We look for the pressure at which SnS2 (P6_3mc) has a median optical transition energy of 4.564 eV. A result within 0.001 eV of this counts as a match. All runs use rev-vdW-DF2 in VASP. To answer this, we work with a short list of settings: 0, 2, 4, 6 and 8 GPa. No other settings can be used for the runs.

The first run, at 2 GPa, gives 4.691 eV. So far the value is too high. To learn which way to move, we need a second point, and we take it at 4 GPa. The result is 4.606 eV. We are closer now, though not yet there. Continuing the same way to 6 GPa gives 4.567 eV. The value moved toward the target without reaching it. The next run goes further, to 8 GPa, and gives 4.564 eV. Because this is within the tolerance, the search is finished after four runs.